Which of 15 crystals of space group P6/mmm has a mean nearest-neighbour distance of 2.54 Å, within 0.04 Å? Candidates are calculated one at a time with CHGNet 0.3.0 in the chgnet package. For guidance, the table gives the known mean atomic mass of every candidate.

```json
[
  {"candidate": "CaNi5", "mean atomic mass (u)": 55.59},
  {"candidate": "LaHg2", "mean atomic mass (u)": 180.03},
  {"candidate": "LaGa2", "mean atomic mass (u)": 92.79},
  {"candidate": "ZrP2", "mean atomic mass (u)": 51.06},
  {"candidate": "ZrB2", "mean atomic mass (u)": 37.61},
  {"candidate": "LaNi2", "mean atomic mass (u)": 85.43},
  {"candidate": "TiB2", "mean atomic mass (u)": 23.16},
  {"candidate": "Zr4Al3", "mean atomic mass (u)": 63.69},
  {"candidate": "HfB2", "mean atomic mass (u)": 66.70},
  {"candidate": "Hf", "mean atomic mass (u)": 178.49},
  {"candidate": "NbB2", "mean atomic mass (u)": 38.18},
  {"candidate": "LuOs3B2", "mean atomic mass (u)": 127.88},
  {"candidate": "LaCo5", "mean atomic mass (u)": 72.26},
  {"candidate": "FeB2", "mean atomic mass (u)": 25.82},
  {"candidate": "LaPd5", "mean atomic mass (u)": 111.83}
]
```

Earlier results for crystals of space group P6/mmm show that those with a higher mean atomic mass mostly have a larger mean nearest-neighbour distance. This guides the choice among the candidates.

For NbB2, the first candidate, the calculated mean nearest-neighbour distance is 2.02 Å.

Too low. Next is LaGa2, which has a higher mean atomic mass (92.79 u), giving 2.80 Å.

The two most recent results, joined by a straight line, point to a mean atomic mass of roughly 74.59 u. LaCo5, with 72.26 u, is the nearest remaining candidate, and its calculation gave 2.53 Å.

That matches the target within tolerance, and the search ends with this crystal.